Matching a required effective electron mass within a set of crystals that contain oxygen

Among 10 crystals that contain oxygen, a crystal with an effective electron mass of 0.45 mₑ, within 0.04 mₑ, was sought. Candidates were calculated one after another using HSE06 in VASP. The following values of band gap, one per candidate, came from earlier calculations.

| candidate | structure | band gap (eV) |
|---|---|---|
| SrCaTi2O6 | I-42m | 3.657 |
| In2Ge2O7 | C2/m | 3.901 |
| Ba2BiSbO6 | R-3 | 2.885 |
| InCuSi2O6 | R3 | 2.209 |
| Na2InH4ClO4 | P4/nmm | 5.194 |
| Na2InH4IO4 | P4/nmm | 4.416 |
| Na2InH4BrO4 | P4/nmm | 4.784 |
| MgTiO3 | R3c | 5.169 |
| La2MgGeO6 | R-3 | 6.140 |
| MgCdO2 | R3m | 2.180 |

The choice was guided by earlier results for crystals that contain oxygen: in most of them, a larger band gap came with a larger effective electron mass.

The search began with In2Ge2O7, whose effective electron mass came out as 0.28 mₑ. Since the last result fell short of the target, Na2InH4IO4 was tried next, as its band gap of 4.416 eV was larger. It gave 0.39 mₑ. The last two results, joined by a straight line, suggested a band gap of about 4.697 eV. The next run was therefore for Na2InH4BrO4, at 4.784 eV, and gave 0.43 mₑ. The tolerance was met with this crystal, and the search ended.